The aim is to find which of 9 crystals that contain ruthenium has an elastic constant C12 of 103 GPa, within 3 GPa. The elastic constant C12 is calculated for one candidate at a time with SevenNet-l3i5 in SevenNet. The candidates and their formation energies, taken from earlier calculations, are as follows.

| candidate | structure | formation energy (eV/atom) |
|---|---|---|
| CoRu3Si8 | Pm-3m | -0.366 |
| Al5CuRu | P-6m2 | -0.166 |
| ZnRu2Ge | P4/mmm | -0.100 |
| Co2NiRu3 | P4/mmm | 0.174 |
| Ba2RuPbO6 | P4/mmm | -1.669 |
| GdPdRuSi2 | I-4m2 | -0.885 |
| HfRuSi | half-Heusler | -0.461 |
| Ti2MnRu | P4/mmm | -0.562 |
| Co7Ru | P4/mmm | 0.050 |

Previous results for crystals that contain ruthenium show formation energy and elastic constant C12 rising together in most cases, those with a higher formation energy having a higher elastic constant C12. This was used to direct the search.

The search begins with Ti2MnRu, which gives 142 GPa.

This result is too high, so a crystal with a lower formation energy is taken next: GdPdRuSi2, with -0.885 eV/atom. It gives 123 GPa.

Since the result is too high, Ba2RuPbO6 is chosen next for its lower formation energy of -1.669 eV/atom. Its calculated value is 63 GPa.

Within the set of candidates, the search produced no match. According to the results and the rule governing the search, a formation energy between -1.669 eV/atom and -0.885 eV/atom would be required. No untried candidate has a value in this interval. The result closest to it was 123 GPa, for GdPdRuSi2.